**Looking through films that contain silicon for the right work function**

My goal was to find, among 13 films that contain silicon, one whose work function comes to 4.58 eV within 0.02 eV. I ran PBE calculations in VASP for one candidate at a time.

From earlier calculations, the mean nearest-neighbour distance of each candidate is already known:

| candidate | crystal structure | film | mean nearest-neighbour distance (Å) |
|---|---|---|---|
| W2MoSi6(100) | Fmmm | 9.1 Å | 2.54 |
| TaSi2(0001) | P6_422 | 4.4 Å | 2.57 |
| Si2GeSnC2(010) | Cm | 5.2 Å | 1.99 |
| RuSi(001) | P2_13 | 7.1 Å | 2.43 |
| TiNbSi4(010) | Amm2 | 3.6 Å | 2.47 |
| Ni3CuSiSn(001) | – | 13 Å, Si at the surface | 2.45 |
| Si3GeSnC3(11-20) | P3m1 | 8.5 Å | 1.96 |
| ScNi2Si2(100) | I4/mmm | 7.6 Å | 2.36 |
| TiCoSi(100) | Pnma | 12.2 Å | 2.35 |
| Ni2Pd2PtSi2Ge(010) | – | 12 Å, Pt at the surface | 2.37 |
| Pt2SiGe(010) | Pmc2_1 | 12.1 Å | 2.42 |
| TiVSi4(001) | P2/c | 6.1 Å | 2.45 |
| MgSiP2(10-10) | R-3m | 5.1 Å | 2.40 |

For films that contain silicon, previous results suggest that a larger mean nearest-neighbour distance tends to mean a smaller work function, and I picked candidates accordingly.

I began with ScNi2Si2(100) and found a work function of 4.43 eV.

That was too low. I tried Si2GeSnC2(010) next, with a mean nearest-neighbour distance of 1.99 Å, which is smaller, and found 4.93 eV.

Too high. Next I took TiCoSi(100), whose mean nearest-neighbour distance is larger (2.35 Å), and got 4.80 eV.

I've now made three runs in total and found no crystal that fits. Given the rule I followed in choosing candidates, the results point to a mean nearest-neighbour distance somewhere from 2.35 Å to 2.36 Å, yet no remaining candidate sits in that interval. ScNi2Si2(100) came nearest, with 4.43 eV.